The target is a volume per atom of 16.0 Å³ for Y3ScO6 (R3), with a tolerance of 0.1 Å³. The setting to be varied is the share of Y replaced by La. All runs use PBE in Quantum ESPRESSO. Calculations are available only at the following settings: 0, 33.3, 66.7 and 100 %.

We begin at 0 %. The result is 14.0 Å³. The value from the first run is too low. That run used the outermost setting, so nothing lies further in that direction. We therefore turn to 66.7 %, and obtain 14.9 Å³.

The step was in the right direction but too small. The next setting is 100 %. There the value is 16.0 Å³. That value falls within the tolerance, and the search stops here.